The question here is which of 8 crystals of space group R3m has a band gap of 0.572 eV, within 0.040 eV. We calculate the band gap for one candidate at a time, using r2SCAN+SOC in VASP. The crystal structures had been relaxed with PBEsol before these calculations.

For every candidate we already know the mean atomic mass, as listed below.

```
candidate  mean atomic mass (u)
Li3SbTe3S                    70
Sn5Bi3                      153
Bi3Sb5                      154
GePb2C                      125
GaInN2                       53
Li3VTe3S                     61
Bi3As5                      125
SnSiO3                       39
```

In crystals of space group R3m, as earlier results show, the band gap mostly decreases as the mean atomic mass becomes higher. This served as our guide in the search. Our first candidate, GePb2C, gives a band gap of 0.000 eV. The result is below the target. We therefore pick Li3SbTe3S, whose mean atomic mass is lower at 70 u, and obtain 0.577 eV. This is within the tolerance of the target value, so this crystal is the one we wanted and no further candidates need to be checked.